### Finding a target linear thermal expansion coefficient at 300 K in crystals of space group Cmcm

Which of 14 crystals of space group Cmcm has a linear thermal expansion coefficient at 300 K of 7.4 ×10⁻⁶/K, within 0.4 ×10⁻⁶/K? We calculate the linear thermal expansion coefficient at 300 K one candidate at a time with PBEsol in VASP. We already have the shear modulus of every candidate from earlier calculations. The table shows them.

```
candidate  shear modulus (GPa)
TiSi2                    116.6
AlMoB                    150.2
AlWB                     154.4
ScVO4                     46.4
LaPt                      24.5
HfSi2                    102.0
BaPb                      14.1
VAlB                     141.0
CaGa                      27.6
YGe                       59.1
HfSi                      98.7
CdSO4                     27.7
CrB                      235.3
ZrSi2                    103.0
```

In crystals of space group Cmcm, a smaller linear thermal expansion coefficient at 300 K mostly goes with a higher shear modulus, according to earlier results. This guides the search.

1. The search begins with AlMoB. The result is 6.7 ×10⁻⁶/K.
2. This is too low, so we pick a crystal with a lower shear modulus: VAlB, at 141.0 GPa. It gives 7.6 ×10⁻⁶/K.

This is the crystal we wanted. We stop here.